Task: among 11 crystals of space group I-4m2 that contain hydrogen, find one with a density of 5.8 g/cm³, within 0.3 g/cm³. Each candidate is calculated in turn with PBE in the unnamed code.

The mean atomic mass of each candidate is already known:

| candidate | mean atomic mass (u) |
|---|---|
| Ga8H | 62.09 |
| MgH4 | 5.67 |
| Nb8H | 82.70 |
| Mo3H | 72.21 |
| In8H | 102.17 |
| TaH | 90.98 |
| Ta2H5 | 52.42 |
| Ca8H | 35.74 |
| Mg8H | 21.72 |
| Ti8H | 42.66 |
| Zn8H | 58.23 |

We choose by mean atomic mass. For crystals of space group I-4m2 that contain hydrogen, a higher mean atomic mass has mostly gone with a higher density.

Start with Nb8H. The result is 8.1 g/cm³.

This is too high, so we need a lower mean atomic mass. Ga8H has 62.09 u. Its result is 5.9 g/cm³.

Ga8H meets the target with 5.9 g/cm³.